**Locating a prescribed degree of spin polarisation near the Fermi level among crystals that contain antimony**

Question: which of the 12 crystals that contain antimony has a degree of spin polarisation near the Fermi level of 99.74 %, within 4.00 %? The degree of spin polarisation near the Fermi level is calculated with r2SCAN in GPAW, one candidate at a time.

The table gives the known mean atomic mass of each candidate.

```
candidate      structure  mean atomic mass (u)
Mn2Sb             P4/nmm                 77.21
CoSb              P6/mmm                 90.35
MnPtSb      half-Heusler                123.93
FeRuSb2O6             Cm                 49.64
Ti2FeCoSb2           R3m                 75.67
MnSb           NiAs type                 88.35
MnFeSb             P-62m                 77.51
MnPd2Sb          Heusler                 97.38
MnPtSb          P4_2/mmc                123.93
RbV2SbO6           I-42m                 40.51
CaFeSbF           P4/nmm                 59.17
Cr2SbTe            P-6m2                 88.34
```

The choice is guided by earlier results for crystals that contain antimony, in which those with a higher mean atomic mass mostly have a lower degree of spin polarisation near the Fermi level.

The first candidate is MnSb. Its degree of spin polarisation near the Fermi level: 4.77 %.

Too low, so a crystal with a lower mean atomic mass is next: RbV2SbO6, with mean atomic mass 40.51 u. It gives 100.00 %.

The result matches the target 99.74 %, so this is the crystal looked for. The search stops after two runs.